**Finding the biaxial strain in the (0001) plane that gives SrMg2N2 (P-3m1) the wanted mean nearest-neighbour distance**

This search concerns SrMg2N2 (P-3m1). We want the biaxial strain in the (0001) plane at which its mean nearest-neighbour distance is 2.2593 Å, within 0.0040 Å. All runs use PBE in Quantum ESPRESSO. You can run the calculation at -3.6, -2.4, -1.2 and 0 %, but at no other setting.

At 0 %, the first run gives 2.2933 Å. So far the result is too high. We use a known fact here: stretching a crystal usually moves its atoms apart. This points to -1.2 %, which gives 2.2717 Å.

From the last two runs, a straight line points to about -1.9 %. We use -2.4 %, the nearest available setting. The result is 2.2503 Å. No setting meets the tolerance. The neighbouring settings -2.4 % and -1.2 % give results on either side of 2.2593 Å. The better of the two is -2.4 %, at 2.2503 Å. Linear interpolation puts the target near -1.9 %.